Finding the biaxial strain in the (001) plane that gives RuTeS (Cm) the in-plane stress we want

You wanted to know at which biaxial strain in the (001) plane RuTeS (Cm) has an in-plane stress of -3.969 GPa, to within 0.400 GPa. I ran PBEsol in VASP 6.6.1 at several settings to find out. Runs are possible at -2, -1, +1 and +2 % and at no setting in between.

The run at -1 % came first, with -2.054 GPa. With the current value too high, and given that more stretching needs more tensile stress, the sensible next step was -2 %. It produced -4.086 GPa. This lands close enough to the target of -3.969 GPa, and the search ended after two runs. Exactly -3.969 GPa should lie at about -1.94 %, interpolating between the runs.